The question was which of 8 crystals of space group C2/m that contain nitrogen had a density of 6.73 g/cm³, within 0.20 g/cm³. I calculated the density for one candidate at a time with PET-OMat-S in UPET.

For every candidate the mean atomic mass was already available, as listed below.

| candidate | mean atomic mass (u) |
|---|---|
| YSc6GaN8 | 34 |
| TaMo5N6 | 62 |
| Sr2ZrHfN4 | 63 |
| YGa5N6 | 43 |
| YSc2Al2N5 | 30 |
| Sc3BN4 | 25 |
| Ti5Al3N8 | 27 |
| Nb3Mo2N5 | 54 |

In earlier results for crystals of space group C2/m that contain nitrogen, the density was mostly higher when the mean atomic mass was higher, which I used to pick the next candidate. The search began with TaMo5N6, for which I got 10.12 g/cm³. That was too high, so I took a crystal with a lower mean atomic mass next: YSc6GaN8, with a mean atomic mass of 34 u. It gave 4.76 g/cm³. From a linear estimate based on the last two results, the target corresponded to a mean atomic mass of roughly 44 u. The closest remaining candidate was YGa5N6, at 43 u, which gave 6.72 g/cm³. That was within the tolerance of the target, so this crystal was the one I was looking for.